Question: which of 11 crystals of space group P3m1 that contain germanium has a minimum optical phonon frequency of 55.27 cm⁻¹, within 3.00 cm⁻¹? We calculate the minimum optical phonon frequency one candidate at a time, using PBE in VASP. Earlier calculations give the volume per atom of each candidate. The table below lists them.

```
candidate,volume per atom (Å³)
BaGaGeH,21.67
CdGeAsN,20.20
SiGe5,23.18
K2Ge2SbP,29.54
Si7GeC8,10.70
ZnGeO2,15.65
SrGaGeH,19.68
Si5Ge,20.91
MgGeN2,12.31
CdGeN2,14.05
CaGaGeH,17.91
```

Earlier results for crystals of space group P3m1 that contain germanium show a trend. Those with a larger volume per atom mostly have a lower minimum optical phonon frequency. We use this to guide the choice. We start with Si7GeC8. The result is 97.95 cm⁻¹. The result is above the target. The next candidate should have a larger volume per atom. We take ZnGeO2, whose volume per atom is 15.65 Å³, and get 53.62 cm⁻¹. The result is close enough to the target. So this crystal is the one we wanted.